Using UPET with PET-OMat-S, a series of runs is made to locate the biaxial strain in the (001) plane at which the volume per atom of FeCoB (Ima2) matches 8.78 Å³ to within 0.02 Å³. Only the settings -3, -2, -1 and 0 % are available for these runs.

The first run, at 0 %, gives 8.87 Å³.

It is known that stretching a crystal usually gives it more volume. With the present value too high, the search therefore moves to −1 %, which returns 8.77 Å³.

This falls within tolerance, so the search is complete after two runs.